The search looks among 10 crystals of 5 elements for one with a longitudinal speed of sound of 6.85 km/s, within 0.20 km/s. Each candidate is calculated in turn with SevenNet-0 in SevenNet.

Earlier calculations provide the mean nearest-neighbour distance of all candidates. They are collected in the table below.

```
candidate,structure,mean nearest-neighbour distance (Å)
Ba2Na4SrCaBi4,C2/m,3.2561
Sr2Pd4BiAsP2,Amm2,2.6611
Li2Al2SiGe3O12,P1,1.7635
NaTa2Ag3Sb2O12,R3,2.0909
ScBiSb2Te3Se3,Pm,2.8267
BaAlGaH2O3,P-62c,1.9511
ZrTiTaNiSi4,Pm,2.4143
KNaNbSbO6,F-43m,2.1720
NaY3TeSeS3,P-6,2.6549
Rb2PbSeSO6,R-3m,1.9860
```

Among crystals of 5 elements, a larger mean nearest-neighbour distance mostly goes with a lower longitudinal speed of sound, according to earlier results. The search made use of this. The first calculation, for ScBiSb2Te3Se3, gives 1.81 km/s. This lies below the target. A smaller mean nearest-neighbour distance is needed. Li2Al2SiGe3O12 has 1.7635 Å and gives 6.93 km/s. This crystal is therefore the one sought.